Search for the pressure at which Si (diamond) reaches a target density

Runs with r2SCAN in the unnamed code determine at which pressure the density of Si (diamond) comes to 2.29 g/cm³, within 0.01 g/cm³. The settings open to calculation are -2, -1, 0, 1.8, 4.2, 9, 15, 18, 30, 45, 60 and 75 GPa, and no others.

First run at 0 GPa: 2.31 g/cm³.

The current value is too high. It is known that pressure raises the density. The next setting is therefore −2 GPa, giving 2.26 g/cm³.

The last two runs, joined by a straight line, put the target at about −0.8 GPa. The run at −1 GPa, nearest available, gives 2.29 g/cm³.

That is close enough to the target, so the search stops here.